Finding the strain along [100] under uniaxial stress that gives SbO2 (C2/c) a target density

For SbO2 (C2/c) we ask which strain along [100] under uniaxial stress gives a density of 6.75 g/cm³ within 0.01 g/cm³. The answer comes from a series of PET-OMAD-S+D3(BJ) calculations carried out in UPET 0.3.1. We can only run the calculation at the following settings: -3, -1.5, 0, +1.5 and +3 %.

We start at 0 % and obtain 6.86 g/cm³.

The value so far is too high. Since stretching a crystal usually lowers its density, the next run uses +3 %, which gives 6.75 g/cm³.

Since this lies within the tolerance, we stop here.